# Which of the crystals of space group R3m that contain sulfur has the wanted formation energy

Target: a formation energy of −0.306 eV/atom, within 0.020 eV/atom. Candidates: 8 crystals of space group R3m that contain sulfur. Each is calculated in turn with SevenNet-0+D3(BJ) in SevenNet 0.13.0. Candidates with their known mean atomic mass:

| candidate | mean atomic mass (u) |
|---|---|
| SbAsTe2S | 97 |
| MoSeS | 69 |
| Zn7Se3S4 | 59 |
| Bi3SbS6 | 94 |
| Al4TeSeS2 | 47 |
| Zn5Hg2Te6S | 109 |
| Al2SeS | 41 |
| GaInSeS | 74 |

In earlier results for crystals of space group R3m that contain sulfur, mean atomic mass and formation energy mostly rise together. A candidate with a higher mean atomic mass is therefore expected to have a higher formation energy.

Starting with GaInSeS gives −0.562 eV/atom. Too low. Next comes SbAsTe2S, with a higher mean atomic mass of 97 u. Result: −0.142 eV/atom. The last two results, joined by a straight line, reach the target at a mean atomic mass of about 88 u. Of those left, Bi3SbS6 (94 u) is closest. It gives −0.441 eV/atom. The search for −0.306 eV/atom ends without a match. Results so far and the search rule point to a mean atomic mass between 94 u and 97 u. None of the remaining candidates lies there. Of all three runs, the one for Bi3SbS6 came closest, at −0.441 eV/atom.